Selecting one of the crystals of space group Pmm2 by its mean nearest-neighbour distance

In this exercise, the mean nearest-neighbour distance of 13 crystals of space group Pmm2 is calculated candidate by candidate with optB86b-vdW in VASP 6.6.1, until one is found at 2.393 Å within 0.030 Å. We have at our disposal the mean atomic mass of each candidate, listed in the table below.

| candidate | mean atomic mass (u) |
|---|---|
| TaW2MoS8 | 75.1 |
| TiCu2W | 89.7 |
| WMoN2 | 77.0 |
| HfTi2MoN4 | 53.3 |
| SnPbSeS | 109.2 |
| Ag3As | 99.6 |
| TiVCu2 | 56.5 |
| YScIn2N4 | 52.4 |
| HfTi2VN4 | 47.6 |
| TaCd2SbAs4 | 103.4 |
| TiAlCoCu | 49.3 |
| Ga2Cd3Pt3 | 132.7 |
| NbCd2SbAs4 | 92.4 |

For crystals of space group Pmm2, earlier results indicate that the mean nearest-neighbour distance is mostly larger where the mean atomic mass is higher. The choice of candidate is guided accordingly.

Starting with TaCd2SbAs4, we obtain 2.568 Å. As the result is too high, we proceed to TiCu2W, whose mean atomic mass of 89.7 u is lower. The calculation gives 2.648 Å. The result for TiCu2W has moved away from the target, contrary to the rule of thumb. Evidently the mean atomic mass is not all that determines the outcome. The search continues. As the result is too high, we proceed to TiVCu2, whose mean atomic mass of 56.5 u is lower. The calculation gives 2.569 Å. This is too high, so a crystal with a lower mean atomic mass is taken next: TiAlCoCu, with a mean atomic mass of 49.3 u. It gives 2.414 Å. This meets the requirement, and the search is complete after four runs.